Among 12 crystals that contain selenium, I searched for one whose density equals 2.976 g/cm³ to within 0.200 g/cm³, using vdW-DF-cx calculations in SIESTA 5.4.2, one candidate at a time.

The following table lists the mean atomic mass of each candidate, which was known before the search.

```
candidate     structure  mean atomic mass (u)
Na10In2Se3S5         P1                    43
Hf3Se2S4           P3m1                    91
NbPtSe4            P2/m                   101
Nb2W2TeSeS6          Pm                    79
AgBiSe2            R-3m                   119
Mg4Se3S              Pm                    46
ZnSnSeS             R3m                    74
ZrSe2          P4_2/nmc                    83
ZrHfSe2O2          Pmm2                    77
OsSnSe           Pmn2_1                   129
TaMoSe4           P-6m2                    99
NiSe2         CdI2 type                    72
```

In earlier results for crystals that contain selenium, the ones whose mean atomic mass is higher mostly have a density that is higher. This trend, which I apply only within crystals that contain selenium, guided the choice.

Starting with ZrSe2, I obtain 5.777 g/cm³.

Since the result exceeds the target, the next candidate has a lower mean atomic mass. I took Mg4Se3S (46 u) and obtained 2.918 g/cm³.

With this result, the crystal meets the target value 2.976 g/cm³, and no further candidates were needed.